The aim of this search is to find which of 10 crystals of space group P-4m2 has a maximum zone-centre phonon frequency without LO shift of 713.2 cm⁻¹, within 20.0 cm⁻¹. The maximum zone-centre phonon frequency without LO shift is calculated for one candidate at a time with r2SCAN in the unnamed plane-wave code.

The table below records the volume per atom of the candidates, taken from earlier calculations.

\begin{tabular}{lr}
\hline
candidate & volume per atom (Å³) \\
\hline
AlGaIn2P4 & 22.933 \\
LiAl3As2Se2 & 22.974 \\
AlSbAs2 & 27.727 \\
Al3AuAs2Se2 & 23.610 \\
ZnCdTe2 & 31.786 \\
Ga3AsP2 & 21.047 \\
ZrGeO4 & 10.667 \\
HfTiO4 & 10.467 \\
GeSn2C & 21.871 \\
GePb4C3 & 21.793 \\
\hline
\end{tabular}

The choice among the candidates draws on earlier results for crystals of space group P-4m2, in which those with a larger volume per atom mostly have a lower maximum zone-centre phonon frequency without LO shift.

The first candidate is Al3AuAs2Se2, whose maximum zone-centre phonon frequency without LO shift comes out as 396.0 cm⁻¹.

As the value is too low, the search moved to a smaller volume per atom, taking ZrGeO4 (10.667 Å³). The outcome was 712.9 cm⁻¹.

As this agrees with the target of 713.2 cm⁻¹, the crystal in question is the one sought, found after two runs.